## Search over the biaxial strain in its plane for a desired mean nearest-neighbour distance of Sn2TeSe (single layer)

This search looks for the biaxial strain in its plane that brings the mean nearest-neighbour distance of Sn2TeSe (single layer) to 2.7964 Å, with a tolerance of 0.0009 Å, using PET-OMAD-S calculations run in UPET. Only the settings 0, +1, +2 and +3 % were available for the runs.

A first calculation at +3 % gives a value of 2.7786 Å. With the first run at the extreme setting and its value too low, there is no room to move outward. The search proceeds with +2 % and obtains 2.7841 Å. From a straight line through the latest two values, the target falls at roughly -0.2 %. Running the nearest setting, 0 %, gives 2.7969 Å. This is within the tolerance, and the search ends with three runs in total.

The runs are gathered below in the order they were performed.

| strain (%) | mean nearest-neighbour distance (Å) |
|---|---|
| 3 | 2.7786 |
| 2 | 2.7841 |
| 0 | 2.7969 |